## Hf2SiN4 (I-42d): biaxial strain in the (001) plane required for a specified band gap

This search looks for the biaxial strain in the (001) plane that brings the band gap of Hf2SiN4 (I-42d) to 1.613 eV, to within 0.006 eV, using PBE calculations in VASP 6.6.1. Only the settings -2.4, -1.2, 0, +1.2 and +2.4 % are supported for runs.

The first run, at 0 %, gives 1.585 eV. This is too low, and one run does not show which way to go. A second run at +1.2 % gives 1.613 eV. The target of 1.613 eV is met within the tolerance after two runs.